## Matching a target surface energy among films that contain nitrogen

Which of 10 films that contain nitrogen has a surface energy of 2.25 J/m², within 0.08 J/m²? The surface energy is calculated with RPBE in SIESTA 5.4.2, one candidate at a time.

From previous calculations, the mean nearest-neighbour distance of every candidate is known. The table lists them.

| candidate | crystal structure | film | mean nearest-neighbour distance (Å) |
|---|---|---|---|
| ZrN(001) | rock salt | 6.9 Å | 2.25 |
| Ti2N(001) | rutile | 4.6 Å | 1.98 |
| AlN(110) | zinc blende | 7.8 Å | 1.86 |
| InN(001) | rock salt | 11.8 Å | 2.37 |
| TiMoN2(11-20) | P-6m2 | 5.2 Å | 1.99 |
| Al2PN(11-20) | R3m | 6.9 Å | 2.00 |
| VN(10-10) | NiAs type | 4.8 Å | 2.00 |
| Ti7C2N5(100) | C2/m | 9.4 Å | 2.04 |
| LuN(110) | rock salt | 10.1 Å | 2.26 |
| CsLaNF(11-20) | R3m | 3.9 Å | 2.46 |

Among films that contain nitrogen, a larger mean nearest-neighbour distance has mostly gone with a lower surface energy in earlier results. That is used here to pick candidates. First up is Al2PN(11-20), which gives 0.47 J/m². The result is below the target. Moving to a smaller mean nearest-neighbour distance, we try AlN(110) (1.86 Å), which gives 2.28 J/m². That is a match, which ends the search after two runs.